We want the strain along [0001] under uniaxial stress at which the volume per atom of ScGaCu2O4 (P-3m1) reaches 11.683 Å³, within 0.004 Å³, and we find it with PBEsol calculations in ABINIT. We can only run calculations at -1.6, -0.8, 0, +0.8 and +1.6 %, so those are the settings we have to work with.

At 0 %, our first calculation gives 11.717 Å³. Right now we are too high. Here the physics helps: stretching a crystal usually gives it more volume. That points us to −1.6 %, which gives 11.674 Å³. We now have the target between −1.6 % and 0 %, so the next run is at −0.8 %. It gives 11.694 Å³. Here the search runs out of settings. 11.683 Å³ sits between what −1.6 % and −0.8 % give, and those two are neighbours, but each falls outside the tolerance. The best we have is −1.6 % at 11.674 Å³. A straight line between their results crosses 11.683 Å³ near −1.24 %.